The question: at which biaxial strain in the (001) plane does the density of Ge2Sn2Se3S (Pm) reach 5.51 g/cm³, within 0.01 g/cm³? Calculations with rev-vdW-DF2 in VASP answer it. Only the settings -3, -2, -1 and 0 % are open to us.

The search starts at 0 %, which gives 5.42 g/cm³. At this point the value is too low. A known fact helps here: stretching a crystal usually lowers its density. It points the search toward -2 %. The value for -2 % is 5.59 g/cm³. Draw a straight line through the last two results. It meets the target near -1.1 %. We run the nearest setting, -1 %, and get 5.50 g/cm³. This falls within the tolerance. No further runs are needed.